Identifying a crystal with a specified linear thermal expansion coefficient at 300 K among crystals of space group P-3m1

Calculations with PET-OMAD-S in UPET were used to find which of 12 crystals of space group P-3m1 has a linear thermal expansion coefficient at 300 K of 22.08 ×10⁻⁶/K, within 0.60 ×10⁻⁶/K. We calculated one candidate at a time. Earlier calculations provide the bulk modulus for every candidate. These values are given in the following table.

| candidate | bulk modulus (GPa) |
|---|---|
| Sc3Au2Rh | 117.9 |
| Y3CuAu2 | 84.5 |
| Al3Ni2 | 131.8 |
| Y3AgIr2 | 112.0 |
| BeAl2Rh3 | 193.3 |
| K2PtC2 | 42.7 |
| MgPb2SeS2 | 57.6 |
| ZrTi2Os3 | 222.8 |
| Sc2AlN3 | 221.3 |
| Sr2CaBi2 | 29.1 |
| Ti3RuOs2 | 224.3 |
| CsRb2I3 | 12.2 |

For crystals of space group P-3m1, earlier results indicate that the linear thermal expansion coefficient at 300 K is mostly smaller where the bulk modulus is higher. The choice of candidates follows this trend.

1. BeAl2Rh3 was calculated first and gave a linear thermal expansion coefficient at 300 K of 9.38 ×10⁻⁶/K.
2. The value was too low. The next candidate, Y3CuAu2, has a lower bulk modulus of 84.5 GPa, and it gave 13.58 ×10⁻⁶/K.
3. With the result below the target, we turned to CsRb2I3, whose bulk modulus of 12.2 GPa is lower. It yielded 43.46 ×10⁻⁶/K.
4. A straight line through the last two results puts the target at a bulk modulus of about 63.9 GPa. Of the remaining candidates, MgPb2SeS2 comes nearest, at 57.6 GPa, and it gave 21.12 ×10⁻⁶/K.
5. A linear estimate based on the last two results points to a bulk modulus of about 55.6 GPa. The next candidate was therefore K2PtC2, at 42.7 GPa, which gave 23.29 ×10⁻⁶/K.

After five runs, no candidate met the search criterion. The values obtained, together with the selection rule, place the bulk modulus of the sought crystal between 42.7 GPa and 57.6 GPa. No remaining untested crystal has a bulk modulus in that range. The nearest value, 21.12 ×10⁻⁶/K, was obtained for MgPb2SeS2.